Here the search runs over 8 crystals of three elements, seeking a band gap of 0.451 eV within 0.050 eV. We compute one candidate at a time, with PBE+D3 in GPAW. The geometries used here come from an earlier relaxation with PBE.

As a guide, the following table lists the mean atomic mass of each candidate, which is known beforehand.

| candidate | mean atomic mass (u) |
|---|---|
| LiCdAg2 (Heusler) | 83.8 |
| AlInP2 (F-43m) | 50.9 |
| Hg2PBr (R3m) | 128.0 |
| CeAsS (P4/nmm) | 82.4 |
| Na4B2O5 (C2/c) | 17.6 |
| GaAlAs2 (P-4m2) | 61.6 |
| Al5AgSe8 (F-43m) | 62.5 |
| ZnHg2Se3 (C2) | 117.2 |

Among crystals of three elements, a higher mean atomic mass has mostly gone together with a smaller band gap in earlier results, and we use this to choose.

The search begins with LiCdAg2, which gives 0.000 eV. To bring the value up, we pick Al5AgSe8, whose mean atomic mass of 62.5 u is lower. This yields 0.351 eV. From a straight line through the last two results, the target should lie at a mean atomic mass of about 56.4 u. Among the remaining crystals, GaAlAs2 is closest with 61.6 u. Its result is 0.890 eV. The search ends without a match. On the results so far and the rule guiding the search, the crystal sought should have a mean atomic mass between 61.6 u and 62.5 u, yet none of the untried candidates falls in that range. The closest result was that of Al5AgSe8, at 0.351 eV.